The question now is which of 10 crystals of four elements has a maximum zone-centre phonon frequency without LO shift of 180.9 cm⁻¹, to within 30.0 cm⁻¹. I calculate the maximum zone-centre phonon frequency without LO shift with PBEsol in VASP, one candidate at a time. Earlier calculations give me the volume per atom for each candidate, as follows.

| candidate | structure | volume per atom (Å³) |
|---|---|---|
| Y2CoAgBi2 | R3m | 23.54 |
| AlGa2AsP2 | I-4m2 | 21.06 |
| K2SrTa2O7 | I4/mmm | 14.31 |
| BaSrBrN | R3m | 26.18 |
| TaNbAg2O6 | Fm-3m | 12.34 |
| CaCdC2O6 | R-3 | 11.84 |
| HgGeTeS | P4/mmm | 23.71 |
| Rb2Mg2SbP | P4mm | 29.69 |
| GaIn3SbAs3 | Pmm2 | 28.22 |
| ZnSiAsP | P3m1 | 20.31 |

Earlier results for crystals of four elements show that those with a larger volume per atom mostly have a lower maximum zone-centre phonon frequency without LO shift. I use this to guide my choice.

To begin, I calculate K2SrTa2O7 and obtain a maximum zone-centre phonon frequency without LO shift of 794.8 cm⁻¹. Too high, then. I move to HgGeTeS, whose volume per atom is larger at 23.71 Å³, and get 160.4 cm⁻¹. This is near enough to 180.9 cm⁻¹, and I take this crystal as the one sought.